Matching a wanted lattice parameter a for MnSnO3 (R-3) by adjusting the pressure

For MnSnO3 (R-3), which pressure brings the lattice parameter a to 5.4219 Å, within 0.0040 Å? Each trial is a SevenNet-0 calculation in SevenNet. The available settings are 0, 3, 6, 9 and 12 GPa. There are no runs at any other setting.

The first run is at 0 GPa and gives 5.4458 Å.

Current value: too high. The physics says that pressure usually shortens the lattice parameters, so the next setting is 3 GPa, and it yields 5.4196 Å.

That meets the target of 5.4219 Å within the tolerance, which ends the search.

Interpolated between the runs, the setting for exactly 5.4219 Å is about 2.74 GPa.